Adjustment of the volume per atom of Ti5NiPd2Si8 (Pm) through the biaxial strain in the (001) plane

The biaxial strain in the (001) plane at which the volume per atom of Ti5NiPd2Si8 (Pm) reaches 14.507 Å³, within 0.030 Å³, is determined from calculations with r2SCAN in VASP 6.6.1. The set of settings for which runs are possible is limited to -2, -1, 0, +1 and +2 %.

The initial run is performed at 0 % and gives 14.356 Å³. It is known that stretching a crystal usually gives it more volume. With the value so far too low, +1 % was therefore calculated next, giving 14.518 Å³.

The result therefore agrees with the target of 14.507 Å³ within the tolerance, so no further runs were made. In total, two runs were required. By interpolating between the calculated points, a setting of about +0.93 % is estimated for a value of exactly 14.507 Å³.